Using r2SCAN in VASP 6.6.1, I vary the pressure until the volume per atom of In3Pd8Sn (P-6m2) is 16.17 Å³ to within 0.07 Å³. I can only run the calculations at 0, 4, 8 and 12 GPa.

Run 1 at 0 GPa: 16.75 Å³. The current value is too high, and pressure lowers the volume per atom. That points me to 8 GPa, which came out at 15.97 Å³.

The target lies between the results at 0 GPa and 8 GPa, so I tried 4 GPa, which lies between them. It gives 16.33 Å³. I found no setting that works. Between the adjacent settings 4 GPa and 8 GPa the result passes through 16.17 Å³, but neither run is within tolerance. The nearer one is 4 GPa at 16.33 Å³. Drawing a straight line between the two results, I would expect the target at roughly 5.8 GPa.

I list every run so far below, in the order in which it was made.

| pressure (GPa) | volume per atom (Å³) |
|---|---|
| 0 | 16.75 |
| 8 | 15.97 |
| 4 | 16.33 |